The question is at which biaxial strain in the (0001) plane the maximum zone-centre phonon frequency without LO shift of SiO2 (P3_221) reaches 1145.3 cm⁻¹, within 0.7 cm⁻¹. I answer it with PBEsol calculations in VASP 6.6.1. Runs are available only at -2, -1, 0, +1 and +2 %.

My first setting was 0 %, which gives 1140.5 cm⁻¹. The result lies below the target. To see which way the value moves, I made a second run at +2 %. It comes out at 1146.9 cm⁻¹.

Since the target falls between the values at 0 % and +2 %, I chose +1 %, which lies between them, and got 1143.4 cm⁻¹. I have to report that none of the settings fits. +1 % and +2 % are neighbours and bracket 1145.3 cm⁻¹, but both are outside tolerance. Of the two, +2 % is closer at 1146.9 cm⁻¹. A linear estimate between them gives about +1.5 %.